For MgZnO2 (P3m1), the share of Zn replaced by Ni is sought at which the mean nearest-neighbour distance comes to 2.012 Å (within 0.002 Å). The runs use rigid-ion Morse in LAMMPS. The accessible settings are limited to 0, 25, 50, 75 and 100 %.

At 100 % the first run gives 2.017 Å. The value from the first run, taken at an end of the range, is too high. This leaves the settings on one side only, and 50 % comes next, giving 1.973 Å. With the target between the results at 50 % and 100 %, the next setting is 75 %, giving 2.012 Å. The run at 75 % gives 2.012 Å and meets the target. In all, three runs were needed.